Which of 10 crystals of three elements has a volume per atom of 15.84 Å³, within 0.70 Å³? To answer this, we calculate the volume per atom with LDA in CP2K, one candidate at a time. The table below gives the known mean atomic mass of each candidate.

| candidate | mean atomic mass (u) |
|---|---|
| AlCoAg2 (P3m1) | 75.4 |
| Ca2TeSe (R3m) | 71.7 |
| InSnTe2 (P4/mmm) | 122.2 |
| HgPbS2 (P3m1) | 118.0 |
| MoSeO4 (Cmmm) | 39.8 |
| MnCoTe (half-Heusler) | 80.5 |
| InBiSe3 (C2/m) | 112.1 |
| Si3Ge4Sn3 (Cm) | 73.1 |
| AlB3As4 (Amm2) | 44.9 |
| Ga4PN3 (P-43m) | 44.0 |

In earlier results for crystals of three elements, the mean atomic mass and the volume per atom have mostly risen together, so that a higher mean atomic mass usually means a larger volume per atom. We follow this pattern when choosing the next candidate. The search starts with Ca2TeSe, which gives 37.22 Å³. This is above the target. A lower mean atomic mass should help. MoSeO4 has a mean atomic mass of 39.8 u, and its result is 11.30 Å³. A linear estimate from the two most recent results suggests a mean atomic mass of roughly 45.4 u. The closest candidate left is AlB3As4, at 44.9 u, which yields 15.48 Å³. This crystal therefore meets the target, and the search stops after three runs.